We want the band gap of ZrO2 (P4_2/nmc) to come to 4.012 eV, within 0.005 eV, and ask which strain along [001] under uniaxial stress achieves this. The answer comes from PBE calculations in GPAW. Only the settings -0.5, 0, +0.5 and +1 % are open to calculation, and no values in between can be tried.

Our first calculation is made at 0 %. It gives 4.054 eV.

The value is too high, but from one run we cannot tell the direction. So we try −0.5 %, which gives 4.013 eV. That is close enough to the target of 4.012 eV, so we stop.